The aim was to find the biaxial strain in the (001) plane at which the volume per atom of InCuSe2 (P-4m2) reached 24.79 Å³ within 0.03 Å³. This was determined from r2SCAN calculations in GPAW 26.7.0. The grid of settings comprised -2, -1, 0, +1 and +2 % only.

Starting at 0 %, we obtained 24.61 Å³. The run so far had given a value that was too low. The next setting, +2 %, was taken on the side indicated because stretching a crystal usually gives it more volume. It yielded 24.92 Å³. According to a linear estimate based on the last two runs, the target lay at about +1.2 %. The next run was therefore made at +1 %, giving 24.77 Å³. The result met the target of 24.79 Å³ within the tolerance, so no further runs were made.